## Finding the pressure that gives Si5Ge (Imm2) the wanted change in volume per atom

I searched for the pressure that gave Si5Ge (Imm2) a change in volume per atom of -2.08 % within 0.30 %, calculating each setting with PBEsol in VASP 6.6.1. The set of settings open to calculation was 2, 4, 6 and 8 GPa, and nothing else.

The starting point was 4 GPa, and the run there gave -4.00 %. The result fell short of the target, and I did not yet know which way to go, so I ran 2 GPa next to find out. It gave -2.10 %. That matched the target of -2.08 % within the tolerance, so I stopped.